Which strain along [110] under uniaxial stress brings the uniaxial stress of GaSb (zinc blende) to -0.45 GPa, give or take 0.10 GPa? The answer comes from PBE calculations in VASP 6.6.1. The data set covers -1.5, -0.75, +0.75 and +1.5 % and no intermediate settings.

Starting at +0.75 % gives a value of 0.52 GPa. So far the result is too high, and more stretching needs more tensile stress. This points to -0.75 % as the next setting. It gives -0.52 GPa. This is within the tolerance, so the search ends here.